The aim is to find the biaxial strain in the (10-10) plane at which Mg2Ni (P6_222) has a volume per atom of 17.26 Å³ to within 0.03 Å³, using MACE-MPA-0 in MACE. Only -0.75, 0, +0.75 and +1.5 % can be used as settings for the runs.

At -0.75 % the result is 17.16 Å³. The value so far is too low. Since stretching a crystal usually gives it more volume, the next run uses 0 %, which gives 17.32 Å³. No setting meets the tolerance. The target of 17.26 Å³ lies between the results for the neighbouring settings -0.75 % and 0 %, but neither is close enough. The closer is 0 %, at 17.32 Å³. A straight line between the two results reaches the target at about -0.28 %.